The target is a volume per atom of 22.456 Å³ for MgAg2HgAs2S6 (P1), within 0.010 Å³. The setting to vary is the strain along [100] under uniaxial stress. Each run uses PET-MAD-S 1.6 in UPET. The available settings are -1.5, -0.75, 0, +0.75 and +1.5 %. No others can be used.

We start at 0 %. The result is 22.517 Å³. The value so far is too high. We know that stretching a crystal usually gives it more volume. The next setting is therefore -0.75 %. It gives 22.454 Å³. That lies within the tolerance. The search took two runs.